**Search over share of Sr replaced by Ca for a set mean nearest-neighbour distance of SrO (rock salt)**

The question is which share of Sr replaced by Ca brings the mean nearest-neighbour distance of SrO (rock salt) to 2.544 Å, within 0.008 Å. Calculations with PBEsol in Quantum ESPRESSO answer it. Runs are possible only at 0, 25, 50, 75 and 100 %.

The search starts at 0 %. The result is 2.562 Å.
The first setting lay at the edge of the range. The resulting value was too high. The search could only continue in one direction. It continued with 50 %. The value there is 2.481 Å.
One result is above the target, the other below: at 0 % and 50 %. The next run, at 25 %, lies between them. It yields 2.524 Å.
The search ends without a match. The target of 2.544 Å lies between the results for 0 % and 25 %. Both results fall outside the tolerance. 0 % comes closest, with 2.562 Å. Linear interpolation puts the target at about 12 %.